Here is the question. At which pressure does the lattice parameter a of CdHgTeSe (R3m) reach 4.5676 Å, within 0.0060 Å? We answer it with RPBE calculations in GPAW 26.7.0. The catch is that runs exist for 0, 1, 2 and 3 GPa and for nothing in between.

The search begins at 0 GPa, which gives 4.6102 Å. The value came out too high. What we know is that pressure usually shortens the lattice parameters. So 2 GPa is the sensible next step. It gives 4.5312 Å.

From a straight line through the last two runs, the target sits at roughly 1.1 GPa. Running at 1 GPa, the closest option, gives 4.5680 Å. That is close enough to the target. The search took three runs.